The maximum instantaneous d-shell moment of GaFe3 (P6_3/mmc) is to be brought to 2.22 μB, within 0.01 μB, by choosing the biaxial strain in the (0001) plane. Calculations use PBEsol+DMFT in w2dynamics. Structure relaxation had been done separately with PBEsol. The calculations assume a paramagnet at 600 K. Only the settings -1.5, 0, +1.5 and +3 % are available for calculation.

The search starts at 0 %, which gives 2.19 μB. This is below the target. Since one run gives no direction, a second is made at −1.5 %. The result is 2.15 μB.

A straight line through the last two runs reaches the target at about +1.1 %. The nearest available setting is +1.5 %, which gives 2.22 μB. This result matches the target of 2.22 μB within the tolerance. The search ends here, after three runs.